**Mo (bcc) with the biaxial strain in the plane normal to [111] varied to match a required pressure**

Using r2SCAN in the unnamed code, we searched for the biaxial strain in the plane normal to [111] at which the pressure of Mo (bcc) equalled 1.1 GPa within 0.3 GPa. Calculations were limited to the settings -2.5, -2.08, -1.67, -1.25, -0.83 and -0.42 %.

The search started with a run at -2.08 %, which gave 6.0 GPa. Given a value that was too high, and given that stretching a crystal lowers the pressure in it, the search moved to -1.67 %. The calculation returned 4.8 GPa. According to a straight line through the two latest points, the target lay near -0.41 %. A run at -0.42 %, as close to this as possible, gave 1.2 GPa. The value was within the tolerance of the target, which ended the search.